To find the strain along [001] under uniaxial stress at which Si3Ge2SnN8 (Pm) has a density of 4.43 g/cm³ (within 0.01 g/cm³), I ran a series of PBE calculations with VASP. Runs are only possible at -2, -1, 0, +1 and +2 %, so the answer has to come from one of those settings.

At 0 %, the first result is 4.47 g/cm³. Because stretching a crystal usually lowers its density, a result that is too high points toward +1 %. Running that setting gives 4.45 g/cm³. A straight line through the last two runs reaches the target at about +2.0 %. The nearest available setting is +2 %, which gives 4.43 g/cm³. That falls within the tolerance, so no further runs are needed.

Putting the runs together in the order they were made gives the following table.

| strain (%) | density (g/cm³) |
|---|---|
| 0 | 4.47 |
| 1 | 4.45 |
| 2 | 4.43 |